Target: an electron affinity of 3.1 eV, within 0.1 eV. Candidates: 15 films with (11-20) faces that contain nitrogen. Each is calculated in turn with PBEsol, using VASP. The band gap of each candidate is known from earlier calculations and listed below.

```
candidate	crystal structure	film	band gap (eV)
YAl2InN4(11-20)	R3m	4.7 Å	1.0
AlIn2Sb2N(11-20)	P3m1	8.3 Å	0.2
GaInSbN(11-20)	P3m1	7.7 Å	0.2
GaAlN2(11-20)	–	8 Å, Ga at the surface	2.1
Al2PN(11-20)	P3m1	3.5 Å	2.6
AlGa2P2N(11-20)	P3m1	5.5 Å	0.5
ScGaN2(11-20)	R3m	5.0 Å	1.2
MgSnN2(11-20)	P3m1	5.1 Å	0.3
InBSbN(11-20)	R3m	3.6 Å	1.3
GaInN2(11-20)	P3m1	10.1 Å	0.7
ScAlInN3(11-20)	P3m1	9.4 Å	0.4
Sc5Al3In2N10(11-20)	–	8 Å, In at the surface	0.2
InAlN2(11-20)	R3m	4.9 Å	0.5
In2PN(11-20)	P3m1	9.5 Å	0.3
ScInN2(11-20)	P3m1	7.1 Å	1.3
```

In earlier results for films with (11-20) faces that contain nitrogen, band gaps and electron affinities mostly move in opposite directions. A larger band gap thus suggests a smaller electron affinity.

1. The first candidate is InAlN2(11-20). Its electron affinity comes out as 4.5 eV.
2. Too high, so next a crystal with a larger band gap: GaAlN2(11-20), at 2.1 eV. It gives 3.6 eV.
3. Since the value is too high, the next candidate has a larger band gap: Al2PN(11-20), with 2.6 eV. Result: 3.2 eV.

This is the crystal sought, and the search stops here after three runs.